# The density of Pd (fcc) as a function of biaxial strain in the (001) plane

For Pd (fcc), the biaxial strain in the (001) plane is sought at which the density equals 11.50 g/cm³ within a tolerance of 0.01 g/cm³. The density is calculated with PBE using CP2K. Calculations are available only at -2, -1, 0 and +1 %.

Initially, a run is made at 0 %. It returns 11.43 g/cm³.

Stretching a crystal usually lowers its density, as is known. As the value so far is too low, the search continues with -1 %, which produces 11.49 g/cm³. This is within the tolerance of the target, and the search ends here.